The question here is which of 11 crystals of the CsCl type has a lattice parameter a of 3.20 Å, to within 0.02 Å. We calculate the lattice parameter a for one candidate at a time with r2SCAN in the unnamed plane-wave code.

The mean atomic mass of all candidates is already available, as shown in the following table.

| candidate | mean atomic mass (u) |
|---|---|
| CdAu | 154.7 |
| CdAg | 110.1 |
| NiSi | 43.4 |
| ZnNi | 62.0 |
| GaRu | 85.4 |
| LiIn | 60.9 |
| FeSn | 87.3 |
| VCu | 57.2 |
| MnAl | 41.0 |
| AgMo | 101.9 |
| CdCu | 88.0 |

Earlier results for crystals of the CsCl type show that those with a higher mean atomic mass mostly have a larger lattice parameter a, which guides the choice.

Starting with CdCu, the result is 3.15 Å. This is below the target, so we move to a crystal with a higher mean atomic mass, namely AgMo (101.9 u), which gives 3.20 Å. That matches the target of 3.20 Å, and the search stops after two runs.